# Finding the strain along [001] under uniaxial stress that gives Al2SiO5 (P-1) a chosen volume per atom

At what strain along [001] under uniaxial stress does the volume per atom of Al2SiO5 (P-1) reach 9.091 Å³, within 0.010 Å³? Calculations with r2SCAN in VASP 6.6.1 answer this. The choice of setting is limited to -3, -1.5, 0, +1.5 and +3 %.

Start at 0 %. This gives 9.163 Å³. Current value: too high. Because stretching a crystal usually gives it more volume, we move to −1.5 %. Result: 9.091 Å³. Close enough to the target of 9.091 Å³. The search ends after two runs.